### Picking a crystal from crystals of space group R3m that contain antimony to match a set mean nearest-neighbour distance

Problem: which of 13 crystals of space group R3m that contain antimony has a mean nearest-neighbour distance of 2.66 Å, within 0.03 Å? I calculate the mean nearest-neighbour distance with PBEsol in VASP 6.6.1, one candidate at a time.

For every candidate the mean atomic mass is known beforehand:

```
candidate     mean atomic mass (u)
Al3InSb3As                   79.50
MgZrNi2Sb2                   79.41
Al4GaSb2As3                  64.59
Cr2Pt2SnSb                  122.44
Mn2CdPdSb2                   95.37
Ga4InSbN4                    57.15
Al2In5Sb2As5                 89.01
B5Sb4As                      61.60
BiSbTe3                     142.71
Al3GaSb3As                   73.86
Bi3Sb                       187.17
MgSiSb2                      73.98
NiSnSb2                     105.23
```

I choose using a trend from earlier results for crystals of space group R3m that contain antimony: where the mean atomic mass is higher, the mean nearest-neighbour distance is mostly larger as well.

The first candidate is Al3GaSb3As. Its mean nearest-neighbour distance is 2.56 Å. The value is too low, so the next candidate is Al2In5Sb2As5, with a higher mean atomic mass of 89.01 u. It yields 2.59 Å. The straight line through the last two results crosses the target at a mean atomic mass of about 124.36 u. I therefore calculate Cr2Pt2SnSb (122.44 u), which gives 2.64 Å. This crystal meets the requirement, and the search ends.